The task is to find, among 15 crystals that contain boron, one with a Young's modulus of 162.25 GPa within 6.00 GPa. The Young's modulus is calculated with PET-MAD-S 1.6 in UPET, candidate by candidate. The table lists the formation energy of each candidate as obtained in earlier calculations.

<table>
<tr><th>candidate</th><th>structure</th><th>formation energy (eV/atom)</th></tr>
<tr><td>GaBSbN</td><td>P3m1</td><td>0.04</td></tr>
<tr><td>AlB2PN2</td><td>I-4m2</td><td>−0.71</td></tr>
<tr><td>AlInB2P4</td><td>Amm2</td><td>−0.17</td></tr>
<tr><td>GaBAsP</td><td>Pmm2</td><td>−0.18</td></tr>
<tr><td>AlIn2B3As6</td><td>Cm</td><td>−0.02</td></tr>
<tr><td>Al2BSbP2</td><td>P3m1</td><td>−0.36</td></tr>
<tr><td>CaPdBN</td><td>P4/nmm</td><td>−1.06</td></tr>
<tr><td>Ti3AlB2</td><td>P6_3/mmc</td><td>−0.38</td></tr>
<tr><td>AlIn4BAs5P</td><td>Cm</td><td>−0.24</td></tr>
<tr><td>InBSbN</td><td>R3m</td><td>0.01</td></tr>
<tr><td>In2BN3</td><td>Cmc2_1</td><td>−0.30</td></tr>
<tr><td>Al3B5As8</td><td>Cm</td><td>−0.01</td></tr>
<tr><td>GaB2P3</td><td>Imm2</td><td>−0.36</td></tr>
<tr><td>InBP2</td><td>P3m1</td><td>0.06</td></tr>
<tr><td>B2TeS2</td><td>I4_1md</td><td>−0.25</td></tr>
</table>

The choice is guided by earlier results for crystals that contain boron: there, a higher formation energy mostly means a lower Young's modulus.

Starting with Al3B5As8, we obtain a Young's modulus of 141.99 GPa. This is too low, so next is a crystal with a lower formation energy: AlIn2B3As6, with −0.02 eV/atom. It gives 126.94 GPa. AlIn2B3As6 goes against the expected trend and lands further from the target, so more than formation energy matters here. The search continues. Since the value is too low, we pick AlInB2P4, whose formation energy is lower at −0.17 eV/atom. The result is 165.86 GPa. The target of 162.25 GPa is met, and the search ends with this crystal.